At what thickness of a film with (11-20) faces does the minimum direct gap of Be2CdHgS4 (P3m1) reach 4.149 eV, within 0.040 eV? Calculations with PBE0@PBE in GPAW 26.7.0 answer this. The geometries come from an earlier relaxation with PBEsol. Only 3.7, 5.6, 7.5 and 9.3 Å are open to calculation.

The first setting tried is 9.3 Å. It yields 3.274 eV. The value from the first run is too low. That run used an extreme setting, so every remaining setting lies on one side. We try 7.5 Å next and get 3.506 eV. The value is still short of the target, though moving the right way. The next run, at 5.6 Å, gives 3.760 eV. The last step went the right way, but not far enough. We go further, to 3.7 Å, and get 4.134 eV. That is within the tolerance, so no further run is needed. Total: four runs.